Tuning the volume per atom of HgCdSe2 (P3m1) through the strain along [1-100] under uniaxial stress

Our question concerns HgCdSe2 (P3m1): what strain along [1-100] under uniaxial stress brings its volume per atom to 30.44 Å³, give or take 0.02 Å³? To find out, we run optB88-vdW calculations in CP2K. The calculations in this exercise can only be run at the following settings: -2.4, -1.2, 0, +1.2 and +2.4 %.

A first run at 0 % gives a value of 30.63 Å³.

Our current result is too high, and we know that stretching a crystal usually gives it more volume. This tells us which side of the range to search, and the next run, with -2.4 %, gives 30.44 Å³. That is close enough to the target of 30.44 Å³, and the search stops after two runs.